**The strain along [001] under uniaxial stress at which Sr2ZrRuO6 (I4/m) reaches a target transverse strain**

At which strain along [001] under uniaxial stress does the transverse strain of Sr2ZrRuO6 (I4/m) come to -0.40 %, within 0.05 %? We determine this with PBE in VASP 6.6.1. The available settings are -2, -1, +1 and +2 %, and no others.

At -2 %, the first run yields 0.55 %. The value so far is too high. Since a crystal that is stretched in one direction usually shrinks across it, the next run moves to +1 %, which gives -0.27 %.

We move further in the same direction, to +2 %, since the last step falls short. This yields -0.54 %. No available setting meets the target. The neighbours +1 % and +2 % bracket -0.40 %, yet both miss it by more than the tolerance. +1 % comes closest, at -0.27 %, and linear interpolation places the target near +1.5 %.